### Matching a target maximum zone-centre phonon frequency without LO shift within crystals of three elements

The task is to find, among 12 crystals of three elements, one with a maximum zone-centre phonon frequency without LO shift of 405.0 cm⁻¹ within 10.0 cm⁻¹. Each candidate is calculated in turn with PET-OMat-S in UPET.

Earlier calculations give the following values of volume per atom for the candidates.

```
candidate              volume per atom (Å³)
CoAsP (P2_1)                           14.4
CoNiSn8 (C222)                         23.1
HgPbSe2 (I4/mcm)                       26.2
ThPtSn (half-Heusler)                  26.4
NbMnGa2 (Pmn2_1)                       15.3
MnCrSe2 (P-3m1)                        18.9
In7As3P4 (R3m)                         27.8
Ta2VO6 (Cmmm)                          12.0
VGeN2 (R-3m)                           10.3
AlCu2Se2 (I4/mmm)                      18.0
AuPd5Sn6 (P-3m1)                       21.2
FeCoPd2 (P4/mmm)                       13.5
```

Earlier results for crystals of three elements show that those with a larger volume per atom mostly have a lower maximum zone-centre phonon frequency without LO shift. This guides the choice of the next candidate. Starting with Ta2VO6, the result is 809.5 cm⁻¹. Since the value is too high, the search moves to a larger volume per atom. The choice is HgPbSe2 (26.2 Å³), which gives 172.1 cm⁻¹. Next comes AuPd5Sn6, whose volume per atom of 21.2 Å³ is nearest to 21.0 Å³, where a straight line through the last two results reaches the target. It gives 196.2 cm⁻¹. The result lies below the target, so CoAsP, whose volume per atom is smaller at 14.4 Å³, is tried. It gives 407.9 cm⁻¹. The search therefore ends here, after four runs, with the crystal that reaches 405.0 cm⁻¹.